The biaxial strain in the (001) plane at which Y2ScInN4 (P2/m) attains a prescribed mean nearest-neighbour distance

The question is at which biaxial strain in the (001) plane the mean nearest-neighbour distance of Y2ScInN4 (P2/m) reaches 2.327 Å, within 0.001 Å. It is answered by calculations with PBEsol in Quantum ESPRESSO. At settings other than -2.4, -1.6, -0.8 and 0 %, no runs could be done.

A first run is made at -1.6 %. It gives 2.308 Å.

It is known that stretching a crystal usually moves its atoms apart. With the current value too low, the search therefore moves to 0 %, where the result is 2.327 Å.

The result therefore agrees with the target of 2.327 Å within the tolerance, and no further run is needed.